### Finding the biaxial strain in the (001) plane that gives Pd (fcc) the wanted in-plane stress

The question here is at which biaxial strain in the (001) plane the in-plane stress of Pd (fcc) reaches 2.4 GPa, within 0.3 GPa. Calculations with PBEsol in GPAW are used to answer it. Calculations can be run only at the following settings: -2, -1, +1 and +2 %.

We start at −2 %, which gives −3.8 GPa. With the result too low, the choice of the next setting follows from the fact that more stretching needs more tensile stress. Running +1 % gives 1.4 GPa. Drawing a straight line through the last two results gives about +1.6 % for the target. The closest setting that can be run is +2 %. It gives 2.3 GPa. With 2.3 GPa at +2 %, the target of 2.4 GPa is met after three runs.